The aim is to find the strain along [001] under uniaxial stress at which Sb2AsPO10 (C2) has a uniaxial stress of 3.2 GPa, to within 0.3 GPa. Each run uses PET-OMAD-S in UPET. Calculations are available only at -1.5, -0.75, +0.75 and +1.5 %.

Starting at -0.75 %, the calculation returns -1.6 GPa. So far the result is too low. It is known that more stretching needs more tensile stress. The search therefore moves to +1.5 %, which gives 3.1 GPa. This is within the tolerance, and the search ends.